Finding a given minimum direct gap within crystals of four elements

Target: a minimum direct gap of 5.7 eV, within 0.2 eV. Candidates: 10 crystals of four elements. Method: HSE06 in the unnamed plane-wave code, one candidate per run.

Earlier calculations give the formation energy of each candidate:

| candidate | formation energy (eV/atom) |
|---|---|
| Al2GaSbAs2 (P3m1) | -0.4307 |
| Al5Ga3Sb4As4 (Cm) | -0.2094 |
| Sr2ZnBiP (P2_1/m) | -0.9367 |
| LiGa3As2Se2 (P-4m2) | -0.7428 |
| MgSnAsP (R3m) | -0.3519 |
| BaSrHf2O6 (Imm2) | -3.4463 |
| Ba2Sc3GaO8 (P3) | -3.0269 |
| Ga3CuP2Te2 (P-4m2) | -0.4290 |
| TiGeN2O (Cc) | -1.2494 |
| AlGa2Au3O6 (C2/m) | -1.4349 |

For crystals of four elements, earlier results show formation energy and minimum direct gap mostly moving in opposite directions. A higher formation energy therefore points to a smaller minimum direct gap.

Candidate one is Ga3CuP2Te2, at 1.1 eV. This is too low, so the next candidate has a lower formation energy: Ba2Sc3GaO8, at -3.0269 eV/atom. It gives 4.9 eV. Below the target. Next is BaSrHf2O6, whose formation energy is lower at -3.4463 eV/atom, giving 5.6 eV. This is the crystal the search was looking for.